## Choosing the pressure that gives GaN (wurtzite) its target minimum direct gap

Task: determine the pressure for which the minimum direct gap of GaN (wurtzite) equals 2.11 eV to within 0.02 eV, using LDA calculations in CP2K 2026.2. Only 0, 4, 8 and 12 GPa may be used as settings for the runs.

The first run, at 0 GPa, gives 1.97 eV.

Since the first run was already at an end of the range and came out too low, all remaining settings lie on one side. 8 GPa is next and gives 2.23 eV.

A linear estimate from the last two runs puts the target near 4.3 GPa. We take the closest setting, 4 GPa, and obtain 2.10 eV.

This is within the tolerance of the target, so the search ends here.